This section searches 11 crystals of space group R3m for one with a band gap of 0.406 eV, within 0.070 eV, calculating one candidate at a time with SCAN in VASP 6.6.1. With PBE, the crystal structures had been relaxed prior to the calculations reported here.

Known values of mean atomic mass for all candidates:

| candidate | mean atomic mass (u) |
|---|---|
| GaInAsP | 72.6 |
| NbAu3Se3S | 119.1 |
| Zn3GaInO6 | 43.3 |
| Ga5Sb4P | 86.7 |
| GaInAsN | 68.4 |
| Ga6InSb7 | 99.0 |
| Al3Ga2AsP4 | 41.9 |
| Si12SnPbC2 | 42.9 |
| ScZn3InO6 | 41.1 |
| Al2Ga2AsP3 | 45.2 |
| MgRhP2 | 47.3 |

For crystals of space group R3m, earlier results point to a trend: a higher mean atomic mass mostly comes with a smaller band gap. The choice of candidates follows it. A first calculation, for Ga6InSb7, yields a band gap of 0.000 eV. For Ga5Sb4P, chosen for its lower mean atomic mass of 86.7 u after a result that was too low, the calculation gives 0.000 eV. This is too low, so a crystal with a lower mean atomic mass comes next: GaInAsP, whose mean atomic mass is 72.6 u. It gives 0.346 eV. With this crystal found, the search is complete after three runs.